Search over biaxial strain in the (100) plane for a target band gap of ScAl3O6 (Cm)

For ScAl3O6 (Cm), the biaxial strain in the (100) plane was sought at which the band gap equalled 4.00 eV to within 0.01 eV. The band gap was calculated with PBEsol using GPAW. Runs were possible only at the following settings: 0, +1.2, +2.4 and +3.6 %.

A first calculation was carried out at 0 % and gave 4.17 eV. Because the opening run sat at an extreme of the range and its result exceeded the target, the search continued from the one side left open. Setting +2.4 % was tried next and yielded 4.07 eV. A straight line through the last two results reached the target at about +4.1 %. The nearest available setting was +3.6 %, which gave 4.00 eV. This value satisfied the tolerance set for the target, and the search finished after three runs in total.